Target: a strain normal to the plane of -1.4 % for MnCo3 (P4/mmm), to within 0.3 %. Variable: biaxial strain in the (001) plane. Calculations: MACE-MPA-0, MACE. Calculations are available only at -2, -1, +1 and +2 %.

Starting at +2 %, the value obtained is -2.5 %. The result is too low. The next setting, +1 %, was taken on the side indicated by the fact that a crystal that is stretched in a plane usually gets thinner across it. It gave -1.3 %. The deviation from the target -1.4 % is within the tolerance, so the search stops here. Exactly -1.4 % corresponds, by interpolation between the runs, to about +1.08 %.